Among 8 crystals of space group P-4m2, we look for one with a density of 5.468 g/cm³, within 0.070 g/cm³, calculating each candidate separately with MACE-MPA-0 in MACE. The known values of the mean atomic mass for all candidates are as follows.

| candidate | mean atomic mass (u) |
|---|---|
| ZrTi2SnO8 | 36.14 |
| Sc2In2CdHgC4 | 68.06 |
| AlInB2N4 | 27.43 |
| TlCuO2 | 74.98 |
| Ga3CuP2Se2 | 61.58 |
| Na3Ag3I2O2 | 67.84 |
| ScZnGaC2 | 40.82 |
| Al2CO | 20.49 |

Within crystals of space group P-4m2, those with a higher mean atomic mass have mostly shown a higher density in earlier results, and this guides the search.

We start with ScZnGaC2, which gives 4.832 g/cm³.

The result lies below the target. The next candidate therefore has a higher mean atomic mass: Ga3CuP2Se2, at 61.58 u, which gives 4.696 g/cm³.

The result for Ga3CuP2Se2 moved away from the target, against the rule of thumb, so the mean atomic mass does not account for everything. The search goes on. To bring the value up, the search moves to a higher mean atomic mass. With 74.98 u, TlCuO2 is chosen, and it gives 8.454 g/cm³.

A linear estimate based on the last two results points to a mean atomic mass of about 64.33 u, and Na3Ag3I2O2, the nearest remaining candidate at 67.84 u, yields 5.488 g/cm³.

The result is close enough to 5.468 g/cm³, so this crystal is the one the search was looking for.